Which of 9 crystals of three elements has a minimum direct gap of 1.941 eV, within 0.090 eV? We answer this by calculating one candidate at a time with TM in VASP.

Previous calculations provide the formation energy of all candidates, and we summarise them in the table that follows.

\begin{tabular}{lr}
\hline
candidate & formation energy (eV/atom) \\
\hline
ScAl5N6 (P3m1) & -1.422 \\
GeSiO3 (cubic perovskite) & -1.874 \\
Zr2N2O (I4/mmm) & -2.119 \\
ZnGeAs2 (I-42d) & -0.099 \\
MgSiAs2 (I-42d) & -0.300 \\
ScGa5N6 (P3m1) & -0.692 \\
ScAl2N3 (Immm) & -1.455 \\
LaNbO4 (I4\_1/a) & -3.254 \\
ScIn5N6 (P3m1) & -0.264 \\
\hline
\end{tabular}

Previous results for crystals of three elements suggest a rule we can use here: a higher formation energy mostly comes with a smaller minimum direct gap. We pick candidates accordingly. We start with GeSiO3 and obtain a minimum direct gap of 2.401 eV. That is too high, so a crystal with a higher formation energy is next: ScAl5N6, with a formation energy of −1.422 eV/atom. It gives 2.918 eV. The result for ScAl5N6 moved away from the target, against the rule of thumb. So the formation energy is not all that counts. We continue the search. Since we are above the target, we move to a higher formation energy. ScGa5N6, at −0.692 eV/atom, gives 1.962 eV. The search is complete: this is the crystal we were after, found after three runs.